The task is to find which of 8 crystals of space group P-42m that contain nitrogen has a maximum zone-centre phonon frequency without LO shift of 694.95 cm⁻¹, within 1.00 cm⁻¹. For this, the maximum zone-centre phonon frequency without LO shift of one candidate after another is calculated with PET-MAD-S 1.6, using UPET. The bulk modulus of each candidate is known from earlier calculations and is listed in the following table.

| candidate | bulk modulus (GPa) |
|---|---|
| ScGa6InN8 | 174 |
| ScAlGa2N4 | 179 |
| YAl2GaN4 | 172 |
| In4As2PN | 72 |
| ScAl5Ga2N8 | 190 |
| YAlGa2N4 | 166 |
| ScAl2GaN4 | 181 |
| YGa6InN8 | 167 |

Earlier results for crystals of space group P-42m that contain nitrogen show that those with a higher bulk modulus mostly have a higher maximum zone-centre phonon frequency without LO shift. This is used to guide the choice of the next candidate. The calculation is first made for ScGa6InN8, giving 703.91 cm⁻¹. The value is too high. The next candidate is therefore YAl2GaN4, whose bulk modulus of 172 GPa is lower, and 731.25 cm⁻¹ is found for it. For YAl2GaN4, the result moved away from the target rather than towards it. It can be seen that bulk modulus is not the only thing that matters. The search is therefore carried on. A lower bulk modulus should bring the value down, so YGa6InN8 is chosen, with 167 GPa. Its result is 695.12 cm⁻¹. With this crystal the target is reached, so no further candidates need to be calculated.